**SnSiO4 (Cmmm): finding the biaxial strain in the (100) plane for a given minimum direct gap**

The task is to find the biaxial strain in the (100) plane at which SnSiO4 (Cmmm) has a minimum direct gap of 2.5 eV, within 0.1 eV. The runs use PBEsol in VASP. Only the following settings are available: -4.5, -3, -1.5 and 0 %.

The first run is at -4.5 %. It gives 2.8 eV. A value that is too high at an end setting leaves one direction open. The search takes that direction. -3 % gives 2.5 eV. The target was 2.5 eV. This result is within the tolerance, so the search ends.